For SnS2 (I-42d), we vary the share of S replaced by Se until the mean nearest-neighbour distance matches 2.4136 Å within 0.0070 Å. All runs use PBEsol in VASP. The available settings are limited to 0, 25, 62.5, 87.5 and 100 %.

A first run at 87.5 % gives a value of 2.5177 Å. This is too high, and a single run does not show which way to go, so we add a run at 100 %. It gives 2.5521 Å. From a straight line through the two most recent runs, the target lies at roughly 50 %. At 62.5 %, the closest available setting, we find 2.4723 Å. A linear estimate from the last two runs places the target near 35 %. We run the closest available setting, 25 %, and obtain 2.4354 Å. A straight line through the last two runs reaches the target at about 3 %. The nearest available setting is 0 %, which gives 2.4110 Å. This lies within the tolerance of the target, and the search ends here.